Target: a maximum zone-centre phonon frequency without LO shift of 186.5 cm⁻¹, within 9.0 cm⁻¹, among 10 crystals of space group F-43m. Each candidate is calculated separately with PET-OMat-S in UPET.

Table: mean nearest-neighbour distance of the candidates, from earlier calculations.

| candidate | mean nearest-neighbour distance (Å) |
|---|---|
| AlNiAg2 | 2.6966 |
| MnNiPdGe | 2.6084 |
| AlFeNiAg | 2.6150 |
| Cu2AgSn | 2.7706 |
| ScAlCdCu | 2.8344 |
| BaAlCuH6 | 1.9408 |
| YTiFe4 | 2.6166 |
| GaCo4AuS8 | 2.2749 |
| GdMgHgPt | 3.0327 |
| AlNiCuAg | 2.6023 |

The selection uses a trend seen in earlier results for crystals of space group F-43m: a larger mean nearest-neighbour distance mostly comes with a lower maximum zone-centre phonon frequency without LO shift.

1. First, ScAlCdCu is calculated, giving 279.2 cm⁻¹.
2. Above target, so the next choice is GdMgHgPt, with a larger mean nearest-neighbour distance of 3.0327 Å. It yields 180.3 cm⁻¹.

With a deviation from 186.5 cm⁻¹ inside the tolerance, this crystal is the one sought.